Among 16 crystals that contain vanadium, one with a formation energy of -0.47 eV/atom to within 0.10 eV/atom is sought. Each candidate in turn is calculated with PBEsol in the unnamed code. The candidates and their known mean atomic masses are as follows.

```
candidate          mean atomic mass (u)
TaVAl2O8 (Cm)                        34
VRh (CsCl type)                      77
HfNbVIrO8 (Pmmm)                     54
VRuGe (P-6m2)                        75
Sr2VO4 (I4/mmm)                      41
TiTaVAl5 (P4/mmm)                    52
Zr2VN3 (I4/mmm)                      46
Hf2VMo2N5 (R3m)                      67
TaV2CN2 (P3m1)                       54
VAu (P4/nmm)                        124
TiVO4 (Pmc2_1)                       27
VMoN2 (P-3m1)                        44
VCo4Ni3Si4 (Pm)                      48
LiVSe2 (R-3m)                        54
VSnO2 (R-3m)                         50
NbVO4 (P2_1)                         35
```

Among crystals that contain vanadium, a higher mean atomic mass has mostly gone together with a higher formation energy in earlier results, and the choice of candidates follows this trend.

The search starts with TiTaVAl5, which gives -0.31 eV/atom.

The result is too high. The next candidate therefore has a lower mean atomic mass: VCo4Ni3Si4, at 48 u, which gives -0.52 eV/atom.

With this result the search is complete after two runs, and this crystal is the one sought.